Using PBE+D3(BJ) in VASP, we search for the biaxial strain in the (0001) plane that brings the mean nearest-neighbour distance of ZnSiN2 (R3m) to 1.7902 Å, accepting any result within 0.0008 Å. Only the settings -0.8, 0, +0.8 and +1.6 % are available for runs.

At 0 %, the starting point, the result is 1.7795 Å. Our current value was too low. Physics helps here: stretching a crystal usually moves its atoms apart. That fixes the side of the next setting, +0.8 %, and the run there gave 1.7849 Å. Taking a straight line through the last two runs, we expect the target near +1.59 %. The run at +1.6 %, the nearest setting available, gives 1.7904 Å. That result falls inside the tolerance, and the search ends after three runs.